# Adjusting the biaxial strain in the (100) plane to reach a set density in Ti2TaPd3Ge3 (Amm2)

To establish the biaxial strain in the (100) plane that gives Ti2TaPd3Ge3 (Amm2) a density of 9.325 g/cm³ (tolerance 0.009 g/cm³), a series of PET-OMat-S calculations was performed with UPET 0.3.1. Runs are available at -1.5, 0, +1.5 and +3 % and at no other settings.

At 0 %, the initial run gave a value of 9.421 g/cm³. It is known that stretching a crystal usually lowers its density. With the current value too high, the search moved to +1.5 %, where the result was 9.346 g/cm³. The last step moved in the right direction but not far enough, so the next calculation was made further on, at +3 %. It gave 9.300 g/cm³. No setting met the tolerance. The target of 9.325 g/cm³ lies between the results for +1.5 % and +3 %, which are neighbouring settings, but neither result is close enough. The nearer of the two is +1.5 %, with 9.346 g/cm³, and linear interpolation between them places the target at about +2.2 %.